## The minimum direct gap of crystals that contain germanium: a screening study

We search 11 crystals that contain germanium for a crystal whose minimum direct gap is 0.34 eV to within 0.08 eV. Each candidate is calculated separately with PBEsol, using Quantum ESPRESSO. Earlier calculations provide the mean nearest-neighbour distance of all candidates, listed here.

```
candidate	mean nearest-neighbour distance (Å)
SiGeSn2O8 (C2)	1.74
Ge5Te2Se2S (Cm)	2.66
Zr3Ge3N8 (R-3m)	2.04
CaTi2GeO6 (Fm-3m)	2.08
Si4Ge (C2)	2.36
MgAl2GeN4 (I-4)	1.91
SiGe3O8 (Immm)	1.83
MgGeO2 (R-3m)	2.19
Hf2SiGeO8 (Imm2)	1.86
SiGe2CN4O2 (P1)	1.58
SiGe3Sn2N8 (C2/m)	1.95
```

We can use a trend from earlier results for crystals that contain germanium: those with a larger mean nearest-neighbour distance mostly show a smaller minimum direct gap.

First, SiGe3Sn2N8 is calculated, with a result of 0.94 eV.

Since the result is above the target, the next candidate should have a larger mean nearest-neighbour distance. We choose MgGeO2 (2.19 Å), which gives 1.40 eV.

This goes against the rule: MgGeO2 is further from the target, not closer. The mean nearest-neighbour distance evidently does not decide everything, and the search goes on. Since the result is above the target, the next candidate should have a larger mean nearest-neighbour distance. We choose Si4Ge (2.36 Å), which gives 1.13 eV.

The value is too high. Ge5Te2Se2S, whose mean nearest-neighbour distance is larger at 2.66 Å, comes next and gives 0.30 eV.

This matches the target of 0.34 eV within the tolerance, so this crystal is the one we were looking for, found after four runs.